# Finding the pressure that gives Hf2CoNi2Si4 (Imm2) a prescribed density of states near the Fermi level

The question to be answered is at which pressure the density of states near the Fermi level of Hf2CoNi2Si4 (Imm2) reaches 0.463 states/eV per atom, within 0.003 states/eV per atom. It is answered by calculations with PBE in VASP. Calculations can be carried out at the following settings only: 0, 3, 6 and 12 GPa.

The search is begun at 0 GPa, where 0.679 states/eV per atom is found.
At the first setting, which lies at one end of those available, the value is too high. It follows that the next candidate is 3 GPa. This run gives 0.662 states/eV per atom.
The change was in the right direction but too small. A run at 12 GPa, further along, yields 0.454 states/eV per atom.
As the target lies between the outcomes at 3 GPa and 12 GPa, the next run is placed at 6 GPa. This yields 0.461 states/eV per atom.
Since this lies within the tolerance, no further run is needed.
From interpolation between the runs, the setting for exactly 0.463 states/eV per atom is estimated to be about 5.97 GPa.